For ScAu (CsCl type), the share of Au replaced by Cu giving a mean nearest-neighbour distance of 2.8580 Å, within 0.0060 Å, is located through AM05 calculations in SIESTA. Runs are possible only at 0, 25, 50, 75 and 100 %.

The search begins at 0 %, with a result of 2.8951 Å.
The first run already used a setting at the end of the range, and its value came out too high. That leaves only the settings on one side of it, so the next run uses 50 %. It gives 2.8416 Å.
The last two runs, joined by a straight line, meet the target at roughly 35 %. The next run is at 25 %: 2.8706 Å.
Look at 25 % and 50 %. No other setting lies between them. The target of 2.8580 Å falls between their results. But both results miss the tolerance. So the search ends with 25 % as the closest, at 2.8706 Å. Drawing a straight line between the two results gives about 36 %.